This exercise finds the strain along [100] under uniaxial stress giving GeSnO4 (Pmn2_1) a band gap of 0.64 eV, within 0.01 eV. All runs are PBE calculations in VASP. The calculations can be set up for the following settings and no others: 0, +0.5, +1 and +1.5 %.

Starting at 0 % gives 0.67 eV.

The first result, taken at an end of the range, was too high. This leaves only one direction open. Running with +0.5 % gives 0.64 eV. This meets the target of 0.64 eV within the tolerance, and the search stops.